The target is a maximum zone-centre vibration frequency of 351.09 cm⁻¹ for ZnS (zinc blende), with a tolerance of 10.00 cm⁻¹. The share of S replaced by O is varied between runs, each calculated with PET-OMAD-S in UPET. At settings other than 0, 25, 50, 75 and 100 %, no runs could be done.

The first run, at 50 %, gives 428.20 cm⁻¹. Being too high, the result calls for a change of setting whose direction is not yet known. The run at 0 % gives 320.37 cm⁻¹. By a linear estimate based on the last two runs, the target lies at about 14 %. The next run is therefore at 25 %, with the result 394.37 cm⁻¹. The target of 351.09 cm⁻¹ falls between the results for 0 % and 25 %, two adjacent settings, and outside the tolerance of both. The result for 0 %, 320.37 cm⁻¹, is the closer. Connecting the two results by a straight line gives about 10 % as the point where the target is reached.